The task is to pick, from 12 crystals of three elements, the one whose effective hole mass is 0.356 mₑ within 0.040 mₑ. We work through the candidates one by one, using PBE+D3 in SIESTA 5.4.2. The following table collects the band gap of each candidate from earlier calculations.

<table>
<tr><th>candidate</th><th>band gap (eV)</th></tr>
<tr><td>K3LiBr4 (Pm-3m)</td><td>4.087</td></tr>
<tr><td>Mg4TeSe3 (P-43m)</td><td>2.346</td></tr>
<tr><td>GaInP2 (Cm)</td><td>0.989</td></tr>
<tr><td>Li4AsH (I4_1/a)</td><td>0.847</td></tr>
<tr><td>Cd2PbTe3 (P3m1)</td><td>1.074</td></tr>
<tr><td>Ge2As2O (Cmc2_1)</td><td>0.452</td></tr>
<tr><td>ZnGeN2 (Pna2_1)</td><td>1.783</td></tr>
<tr><td>MgHgBr4 (P-4m2)</td><td>2.210</td></tr>
<tr><td>Na3AsS4 (P-42_1c)</td><td>1.222</td></tr>
<tr><td>SiCO4 (C222_1)</td><td>6.500</td></tr>
<tr><td>MgZn3Te4 (P-43m)</td><td>1.464</td></tr>
<tr><td>Mg2HgS3 (P6_3mc)</td><td>1.402</td></tr>
</table>

Earlier results for crystals of three elements show that those with a larger band gap mostly have a larger effective hole mass. We can use this to guide our choice.

First up is Mg4TeSe3, for which we obtain 0.499 mₑ.

The result is above the target. Following the rule of thumb, we move to a smaller band gap and choose ZnGeN2 (1.783 eV), which gives 0.449 mₑ.

A linear estimate from the last two results suggests a band gap of about 0.736 eV. Among the crystals still left, Li4AsH is nearest, at 0.847 eV. Its result is 0.938 mₑ.

With Li4AsH, the search moved away from the target despite the rule of thumb. The band gap does not decide everything, and we continue. To bring the value down toward the target, we try Ge2As2O, with a smaller band gap of 0.452 eV. The result is 0.331 mₑ.

This crystal matches the target closely enough, and the search is complete.